Among 10 crystals of space group I4/mcm, a crystal is sought with a Sommerfeld coefficient of 0.501 mJ/(K²·mol of atoms), within a tolerance of 0.090 mJ/(K²·mol of atoms). The Sommerfeld coefficient of each candidate is calculated in turn with PBEsol+DMFT, using w2dynamics 1.1.5 on the bands of Quantum ESPRESSO 7.5. These calculations start from structures that had already been relaxed with r2SCAN. DMFT describes the paramagnet at 600 K. Previous calculations supply the following values of the quasiparticle mass enhancement for the candidates.

| candidate | mass enhancement |
|---|---|
| VMo4Si2Ge | 1.15 |
| Al5Co | 1.06 |
| Pd2B | 1.04 |
| CoPb2 | 1.70 |
| CoSn2 | 1.36 |
| Al2Ni | 1.06 |
| Al5Ni | 1.03 |
| VCdO3 | 1.80 |
| Mn2C | 2.30 |
| CoGe2 | 1.25 |

For crystals of space group I4/mcm, earlier results suggest that a larger quasiparticle mass enhancement usually accompanies a larger Sommerfeld coefficient, and the candidates are chosen with this in mind. Al2Ni is calculated first and gives 0.936 mJ/(K²·mol of atoms). The result lies above the target. A candidate with a smaller quasiparticle mass enhancement is therefore selected, namely Al5Ni, at 1.03, and its calculation yields 0.478 mJ/(K²·mol of atoms). This crystal thus satisfies the criterion, and the search ends here.